# Finding the share of N replaced by P that gives BN (Fmm2) a chosen lattice parameter b

We want the share of N replaced by P that brings the lattice parameter b of BN (Fmm2) to 7.4499 Å. A deviation of up to 0.0400 Å is accepted. The runs use r2SCAN+rVV10, in VASP 6.6.1. We can only run the calculations at 0, 25, 50, 75 and 100 %.

A first calculation at 0 % gives 6.5325 Å. The first setting was the outermost one available. Its value was too low. So the remaining choices all lie on one side. We try 50 % next and obtain 6.9643 Å. The value moved towards the target but did not reach it. So we carry on to 75 %. It gives 7.3327 Å. Right direction, too small a step. The next run is at 100 %, further on, and gives 7.5277 Å. No setting meets the target. The settings 75 % and 100 % are neighbours, and 7.4499 Å falls between their results. Both miss the tolerance. The nearer is 100 %, with 7.5277 Å. Linear interpolation puts the target at roughly 90 %.